The goal is to find the share of Se replaced by S that brings the lattice parameter c of Ga2TeSe2 (I4_1md) to 10.51 Å, with a tolerance of 0.03 Å. Each run is a PET-MAD-S 1.6 calculation in UPET 0.3.1. The available runs cover 0, 25, 50, 75 and 100 %, and no other settings.

Starting at 25 %, we obtain 10.63 Å. The value lies above the target, and one run alone does not show the direction. So we also calculate at 50 % and get 10.51 Å. That meets the target of 10.51 Å within the tolerance, and the search ends.